**Finding the biaxial strain in the (11-20) plane that gives Si3Ge3N8 (P3) a chosen density**

Calculations with PBEsol in GPAW 26.7.0 are used to find the biaxial strain in the (11-20) plane at which Si3Ge3N8 (P3) has a density of 4.13 g/cm³, to within 0.01 g/cm³. The choice is limited to 0, +1, +2 and +3 %, because runs were possible only at these settings.

We start at 0 %, which gives 4.24 g/cm³.

Up to this point the value was too high. It is known that stretching a crystal usually lowers its density, so the search moved to +1 % and obtained 4.19 g/cm³.

A straight line through the last two runs reaches the target at about +2.2 %. The nearest available setting is +2 %, which gives 4.14 g/cm³.

The difference from the target is within the tolerance, and the search was complete after three runs.

The following table gives every run from this section in the order of calculation.

| strain (%) | density (g/cm³) |
|---|---|
| 0 | 4.24 |
| 1 | 4.19 |
| 2 | 4.14 |